Here's a search for the biaxial strain in the (100) plane at which Ba4ZrTiSn2O12 (I4/mmm) has a volume per atom of 14.08 Å³ (tolerance 0.03 Å³). All runs are rigid-ion Morse, done in LAMMPS. Runs are limited to -1, 0, +1 and +2 %, and no other settings are available.

The first setting tried is −1 %, which gives 13.70 Å³.
The value so far is too low. Since stretching a crystal usually gives it more volume, the next setting to try is +1 %, which gave 14.07 Å³.
This one is inside the tolerance, which ends the search.